For Ir (fcc), the mean nearest-neighbour distance is to be brought to 2.713 Å, within 0.002 Å, by choice of pressure. Each run is a calculation with rev-vdW-DF2 in VASP. Only the following settings are available for calculation: 0, 2.5, 5 and 10 GPa.

First run: 0 GPa, result 2.730 Å. The last result is too high, and pressure usually brings the atoms closer together. Accordingly, 2.5 GPa is tried next. It yields 2.724 Å. A straight line through the last two runs reaches the target at about 7.1 GPa. The nearest available setting is 5 GPa, which gives 2.718 Å. Right direction, too short a step. The next run, at 10 GPa, gives 2.707 Å. The search ends without a match. The neighbouring settings 5 GPa and 10 GPa give results on either side of 2.713 Å, and both lie outside the tolerance. The nearer of the two is 5 GPa (2.718 Å). Linear interpolation places the target at about 7.3 GPa.